At which strain along [001] under uniaxial stress does the volume per atom of Al4Ga3InN8 (Cm) reach 11.467 Å³, within 0.004 Å³? I answer this with r2SCAN calculations in VASP. The available settings are 0, +0.5, +1 and +1.5 %. I cannot run the calculation at any other value.

At 0 %, the first calculation yields 11.385 Å³.

So far the result has been too low. Stretching a crystal usually gives it more volume, which is why I chose +1 % for the next run. The result was 11.441 Å³.

The straight line through the last two results crosses the target at about +1.46 %. At the nearest setting, +1.5 %, I get 11.469 Å³.

The search is complete after three runs, as the result falls within the tolerance.